# Biaxial strain in the (0001) plane needed for a chosen density in Ge3Bi2Te6 (R3m)

Goal: find the biaxial strain in the (0001) plane that gives Ge3Bi2Te6 (R3m) a density of 7.21 g/cm³, to within 0.01 g/cm³. Each run is an LDA calculation in CP2K. We can only run the calculations at -0.5, 0, +0.5 and +1 %.

We start at 0 %. The result is 7.27 g/cm³.

The current value is too high, and stretching a crystal usually lowers its density. We therefore try +1 % and get 7.20 g/cm³.

This is within the tolerance, so the search ends.